Here the target is a band gap of 3.62 eV, within 0.10 eV. There are 10 crystals that contain scandium to choose from. We work through them one at a time with PW91 in GPAW 26.7.0. The geometries come from an earlier relaxation with PBEsol.

The mean atomic mass of each candidate is known in advance. Here it is.

| candidate | mean atomic mass (u) |
|---|---|
| ScAl3N4 (Cm) | 23 |
| LaScO3 (P3m1) | 46 |
| Sc2GaInO6 (R3) | 37 |
| ScGa2InN4 (P3m1) | 44 |
| YScSi2O7 (C2) | 27 |
| Sc2BiClO4 (P4/mmm) | 50 |
| LiScTe2 (R-3m) | 77 |
| ScGeSbSe4 (I-4m2) | 79 |
| ScAlN2 (P3m1) | 25 |
| ScAlCu2O4 (P312) | 33 |

Among crystals that contain scandium, a higher mean atomic mass mostly goes with a smaller band gap. We use this to choose the next candidate. We begin with ScAlN2. It gives 3.09 eV. The result is below the target. We move to ScAl3N4, with a lower mean atomic mass of 23 u. Its result is 3.71 eV. This is the crystal we were looking for.